A step-by-step screen of crystals that contain lanthanum for a wanted density of states near the Fermi level

Our question is which of 11 crystals that contain lanthanum has a density of states near the Fermi level of 0.656 states/eV per atom, allowing a tolerance of 0.030 states/eV per atom. We calculate the density of states near the Fermi level with AM05 in Elk 10.4.9, one candidate after another. The geometry of each crystal was taken from a previous relaxation, which used PBEsol as its method.

Before calculating anything, we collect the known mean atomic mass of every candidate in a table.

```
candidate   structure  mean atomic mass (u)
LaZn        CsCl type                 102.1
LaZn5          P6/mmm                  77.6
La2PtO4        I4/mmm                  76.7
LaPt5          P6/mmm                 185.7
Li2LaIn       Heusler                  66.9
LaS         rock salt                  85.5
LaBi3      Cu3Au type                 191.5
LaGe3      Cu3Au type                  89.2
LaTe        rock salt                 133.3
La3In        P6_3/mmc                 132.9
LaSe        rock salt                 108.9
```

For crystals that contain lanthanum, earlier results suggest that a higher mean atomic mass usually goes together with a higher density of states near the Fermi level. This gives us a useful hint about which candidate to try next.

1. To get started, we calculate Li2LaIn and obtain 0.278 states/eV per atom.
2. This is too low, so we next try a crystal with a higher mean atomic mass: LaSe, whose mean atomic mass is 108.9 u. It gives 0.614 states/eV per atom.
3. The result is too low. Following our rule, we turn to La3In, which has a higher mean atomic mass of 132.9 u, and obtain 1.324 states/eV per atom.

At this point the search has come to an end without a match. Judging from the results so far and the rule that guided the search, the crystal we are looking for should have a mean atomic mass between 108.9 u and 132.9 u. However, none of the candidates we have not yet tried falls in that range, so there is nothing left to test. The closest result we obtained was that of LaSe, at 0.614 states/eV per atom, after three runs in total.